I look among 12 crystals that contain germanium for one with a density of 6.3 g/cm³, to within 0.1 g/cm³. Each candidate is calculated in turn with PBEsol in VASP. Known mean atomic mass of each candidate:

| candidate | structure | mean atomic mass (u) |
|---|---|---|
| Ge9Sn4Pb3 | P3m1 | 109 |
| HfVNi4Pd2Ge4 | I4mm | 81 |
| Si5GeN8 | Cc | 23 |
| Si4GeSnPbC5 | Cm | 48 |
| ScAlGeO | R-3m | 40 |
| Ge7Sn | R3m | 78 |
| YAl2SiGe | P3m1 | 49 |
| Ge2Sn2Se3S | R-3m | 81 |
| TaGe2BiO6 | Amm2 | 63 |
| Al3Ge2 | P4/mbm | 45 |
| Cu2GeSnP4 | I-4 | 55 |
| ZrGe2SnO6 | R3m | 45 |

My choice follows earlier results for crystals that contain germanium, in which a higher mean atomic mass mostly came with a higher density.

The first crystal I calculate is Cu2GeSnP4, with a density of 4.7 g/cm³. Too low, so next a crystal with a higher mean atomic mass: Ge7Sn, at 78 u. It gives 5.4 g/cm³. Drawing a straight line through the last two points, I expect the target near a mean atomic mass of 108 u. I take Ge9Sn4Pb3 (109 u) and get 6.3 g/cm³. It matches 6.3 g/cm³ within the tolerance, so this is the crystal I wanted.